I go through 14 crystals that contain hafnium one by one, calculating the elastic constant C12 with PET-OMat-S in UPET, until one is within 4.00 GPa of 108.10 GPa. The formation energy of every candidate is known from earlier calculations. I list them here.

```
candidate             formation energy (eV/atom)
CsHf2P2 (I4/mmm)                          −0.736
HfMoC (P3m1)                              −0.461
Hf3Ti2Ge3 (P6_3/mcm)                      −0.736
Hf3V2CN4 (R3m)                            −1.321
HfV4N5 (I4/m)                             −1.212
HfSe (NiAs type)                          −1.067
HfTiNb2C4 (R3m)                           −0.743
Hf2TaNbCN3 (P4mm)                         −1.236
HfTiSi (P4/nmm)                           −0.719
Hf2TiCrN4 (P-3m1)                         −1.210
HfNbSiC (R3m)                             −0.583
HfCdN2 (I4_1/amd)                         −0.762
HfTiVN3 (P3m1)                            −1.517
HfSiGe2 (P3m1)                             0.315
```

Earlier results for crystals that contain hafnium show that those with a higher formation energy mostly have a lower elastic constant C12. I use this to choose the next candidate.

For HfSiGe2, the first candidate, the elastic constant C12 is 34.41 GPa. Too low, so next a crystal with a lower formation energy: HfMoC, at −0.461 eV/atom. It gives 106.26 GPa. This crystal meets the target of 108.10 GPa, and the search is over.